Screening gallium-doped crystals for a target maximum gap near the Fermi level

Which of 15 gallium-doped crystals has a maximum gap near the Fermi level of 5.9 eV, within 0.2 eV? We calculate the maximum gap near the Fermi level for one candidate at a time with r2SCAN+rVV10 in the unnamed code.

The table below collects the distance to the site's neighbours of the candidates from earlier calculations.

```
candidate   crystal structure                      defect  mean distance to neighbours (Å)
BeCd3Se2S2               Cmm2  Ga-doped, cell of 32 atoms                           2.4166
Mg3Zn2CdO6               P31m  Ga-doped, cell of 36 atoms                           1.8630
InS                      Pnnm  Ga-doped, cell of 32 atoms                           2.4436
AlAgO2                 Pna2_1  Ga-doped, cell of 32 atoms                           1.8311
ZnMoO4                   P2/c  Ga-doped, cell of 24 atoms                           2.0036
AlPO4                     I-4  Ga-doped, cell of 30 atoms                           1.8166
Cu2ZnSnS4              Pmn2_1  Ga-doped, cell of 32 atoms                           2.2916
SiO2                     Ibam  Ga-doped, cell of 54 atoms                           1.7988
InSe                      R3m  Ga-doped, cell of 28 atoms                           2.6163
Ge3SnSe3S                  Pm  Ga-doped, cell of 32 atoms                           2.4631
Si3PbC4                  P3m1  Ga-doped, cell of 32 atoms                           2.0012
BiFeO3                    R3c  Ga-doped, cell of 40 atoms                           2.0016
SnSb2Te4                 R-3m  Ga-doped, cell of 28 atoms                           3.0392
HfSiC2                   P3m1  Ga-doped, cell of 72 atoms                           2.1095
PbO                      Pbcm  Ga-doped, cell of 32 atoms                           2.0415
```

The choice follows a trend in earlier results for gallium-doped crystals: where the distance to the site's neighbours is larger, the maximum gap near the Fermi level is mostly smaller.

The search begins with Ga-doped Ge3SnSe3S. Its maximum gap near the Fermi level comes out at 0.4 eV.

Since the value is too low, the next choice is Ga-doped SiO2, with a smaller distance to the site's neighbours of 1.7988 Å. The calculation returns 5.9 eV.

That identifies the crystal in question, which ends the search after two runs.